**Finding the strain along [0001] under uniaxial stress that gives SiC (P6_3mc) a target density**

The goal is a density of 3.141 g/cm³, within 0.008 g/cm³, for SiC (P6_3mc), and the setting we vary is the strain along [0001] under uniaxial stress. All runs use PBEsol in GPAW. Only the settings -1.5, 0, +1.5 and +3 % are available for runs, so the search is limited to these.

At 0 %, the first calculation yields 3.204 g/cm³. Our current value is too high. Physics points the way here: stretching a crystal usually lowers its density. Following that, we moved to +3 % and obtained 3.124 g/cm³. Since the results at 0 % and +3 % bracket the target, we try +1.5 %, which lies between them, and get 3.163 g/cm³. No available setting gives a result within the tolerance. The target, 3.141 g/cm³, falls between what +1.5 % and +3 % produce, and these two are neighbours in the range. Of them, +3 % comes closest at 3.124 g/cm³. Interpolating linearly between the two results puts the target at roughly +2.3 %.

For reference, all of these runs are collected here in the order in which they were made.

```json
[
  {"strain (%)": 0, "density (g/cm³)": 3.204},
  {"strain (%)": 3, "density (g/cm³)": 3.124},
  {"strain (%)": 1.5, "density (g/cm³)": 3.163}
]
```